## The uniaxial stress of Pt3Ru5 (Pmm2) as the strain along [100] under uniaxial stress is varied

The aim was a uniaxial stress of -4.1 GPa for Pt3Ru5 (Pmm2), within 0.8 GPa, by varying the strain along [100] under uniaxial stress. Calculations used PET-OMAD-S in UPET 0.3.1. Only -2, -1, +1 and +2 % are available as settings for the runs.

A first calculation at +2 % yields 6.7 GPa.

The current result is too high. Because more stretching needs more tensile stress, the search moved to -1 %, which gave -4.1 GPa. The search stops here, since the result matches -4.1 GPa within the tolerance.